### Zn3Se2S (Cmc2_1): steering its minimum direct gap with the biaxial strain in the (100) plane

For Zn3Se2S (Cmc2_1), the goal is a minimum direct gap of 2.30 eV, with a tolerance of 0.01 eV. The setting to vary is the biaxial strain in the (100) plane, and each run is an r2SCAN calculation in VASP 6.6.1. The available runs cover -4.5, -3, -1.5 and 0 % and nothing in between.

Starting from −4.5 %, the calculation gives 2.33 eV. An extreme setting was tried first, and the result was too high. The settings on the far side of it do not exist, so the search turns to −1.5 %. This run gives 2.25 eV.

A linear estimate from the last two results points to about −3.4 %. We run the nearest available setting, −3 %, and get 2.30 eV. This lies close enough to the target to end the search.